Looking through crystals that contain carbon for a target formation energy

This search goes through 14 crystals that contain carbon, calculating one formation energy at a time with PBEsol in CP2K, until one comes within 0.060 eV/atom of −0.573 eV/atom.

For each candidate we already have the volume per atom from previous calculations:

```
candidate   structure  volume per atom (Å³)
Si2GeC            R3m                 14.98
YAg3C           Pm-3m                 17.02
TaMoCN           Pmm2                 10.51
Ti2AlC       P6_3/mmc                 13.68
Hf2Ti2C3N         R3m                 10.88
Ta3WC2           P3m1                 13.24
LuYB4C4          P4/m                  9.77
HfNb3C4          Pmmn                 11.37
SiSn2C             Cm                 21.14
TiTaC2         P4/mmm                 10.42
ScRe5Sn2C2     I4/mmm                 14.51
Si5Ge2Sn2C         Cm                 21.09
SiSnPbC          P3m1                 22.83
ZrC         rock salt                 12.88
```

The choice of candidate is guided by earlier results for crystals that contain carbon, in which a larger volume per atom mostly came with a higher formation energy.

The first candidate is TiTaC2, with a formation energy of −0.901 eV/atom. The value lies below the target. We therefore choose a crystal with a larger volume per atom, namely Ta3WC2 (13.24 Å³), which gives −0.571 eV/atom. That is close enough to −0.573 eV/atom, and the search among the crystals is complete.